## FeNiSi2 (Pmn2_1): volume per atom against biaxial strain in the (001) plane

At which biaxial strain in the (001) plane does the volume per atom of FeNiSi2 (Pmn2_1) reach 11.662 Å³, within 0.030 Å³? Calculations with PET-OMat-S in UPET 0.3.1 answer this. Runs are possible only at -4.5, -3, -1.5 and 0 %.

First run: at 0 %, the value is 11.872 Å³.

The current value is too high. The next setting follows from physics, because stretching a crystal usually gives it more volume. We choose −1.5 %. It yields 11.659 Å³.

This is close enough to the target of 11.662 Å³. The search is complete.